We look for the biaxial strain in the (110) plane that gives ZnCo3Ni3Pd (P4mm) a volume per atom of 11.83 Å³, to within 0.01 Å³, using CHGNet 0.3.0 in the chgnet package. We can run the calculations only at -1.5, -1, -0.5 and 0 %.

The run at 0 % gives 11.87 Å³. The value so far is too high. Since stretching a crystal usually gives it more volume, the next run moves to -1 %, which gives 11.80 Å³. The linear estimate from the last two runs points to -0.57 %. We run at -0.5 %, the closest setting we have, and get 11.84 Å³. This is within the tolerance, so the search stops here.